### Matching a target minimum direct gap among crystals that contain hydrogen

Among 11 crystals that contain hydrogen, we look for one with a minimum direct gap of 4.033 eV, within 0.200 eV, calculating each candidate separately with PBE0@PBE in GPAW. Structural relaxation was done beforehand, with PBEsol.

Each candidate is listed here with its mean atomic mass, which needs no new calculation.

```json
[
  {"candidate": "Rb4HCl3 (P4/mmm)", "mean atomic mass (u)": 56.2},
  {"candidate": "Mg2GeH2O5 (Imm2)", "mean atomic mass (u)": 20.3},
  {"candidate": "RbInH8N4 (P4/n)", "mean atomic mass (u)": 18.9},
  {"candidate": "PbH2 (Pnma)", "mean atomic mass (u)": 69.7},
  {"candidate": "YHSe (P-6m2)", "mean atomic mass (u)": 56.3},
  {"candidate": "KBaH3 (cubic perovskite)", "mean atomic mass (u)": 35.9},
  {"candidate": "KH (rock salt)", "mean atomic mass (u)": 20.1},
  {"candidate": "Mg3ReH7 (P6_3/mmc)", "mean atomic mass (u)": 24.2},
  {"candidate": "CaLiSiHO4 (P2_1)", "mean atomic mass (u)": 17.5},
  {"candidate": "NaHS (Pbcm)", "mean atomic mass (u)": 18.7},
  {"candidate": "Mg2SiH2O5 (Imm2)", "mean atomic mass (u)": 15.9}
]
```

The choice here is guided by earlier results for crystals that contain hydrogen: a higher mean atomic mass mostly comes with a smaller minimum direct gap. First in line is KH, with a calculated value of 5.229 eV. This is too high, so a crystal with a higher mean atomic mass is tried next: KBaH3, whose mean atomic mass is 35.9 u. It gives 3.544 eV. This is too low, so a crystal with a lower mean atomic mass is tried next: Mg3ReH7, whose mean atomic mass is 24.2 u. It gives 4.453 eV. The search ends here without a match. From the results so far and the rule that guided the search, the wanted crystal should have a mean atomic mass between 24.2 u and 35.9 u, but none of the untried candidates falls in that range. The closest result came from Mg3ReH7, at 4.453 eV.